### Screening crystals that contain bismuth for a target maximum zone-centre phonon frequency without LO shift

The task is to find, among 11 crystals that contain bismuth, a crystal whose maximum zone-centre phonon frequency without LO shift is 139.04 cm⁻¹ to within 10.00 cm⁻¹. Each candidate is calculated in turn with PBEsol, using the unnamed plane-wave code.

From earlier calculations we know the mean nearest-neighbour distance of each candidate, and these values are collected in the table that follows.

```
candidate    structure  mean nearest-neighbour distance (Å)
Ca4Bi2O         I4/mmm                                2.684
LiMgBi          P4/nmm                                2.886
RbBiTe2       P6_3/mmc                                3.261
NbBiO4           P-4m2                                2.121
Sc2BiP        P6_3/mmc                                2.702
GaBiS3             R3c                                2.448
CaMgBiF         P4/nmm                                2.662
AlBiO3        P6_3/mmc                                1.965
CaCuBi            Pnma                                2.837
Ga2BiSb            R3m                                2.672
AlGa3Bi2As2         Cm                                2.528
```

For crystals that contain bismuth, earlier results suggest that a larger mean nearest-neighbour distance mostly goes with a lower maximum zone-centre phonon frequency without LO shift. This trend helps us decide which candidate to try next.

Our first choice is CaCuBi. Its maximum zone-centre phonon frequency without LO shift is 209.01 cm⁻¹.

The result lies above the target. Following the rule of thumb, we pick a crystal whose mean nearest-neighbour distance is larger, namely LiMgBi (2.886 Å), and obtain 331.38 cm⁻¹.

Against our expectation, the result for LiMgBi moved away from the target, a reminder that the mean nearest-neighbour distance is only a rough guide. The search continues. Because the value is above the target, we look for a larger mean nearest-neighbour distance and take RbBiTe2 (3.261 Å). Its result is 137.08 cm⁻¹.

That makes this crystal the one sought, and no further candidates need to be checked.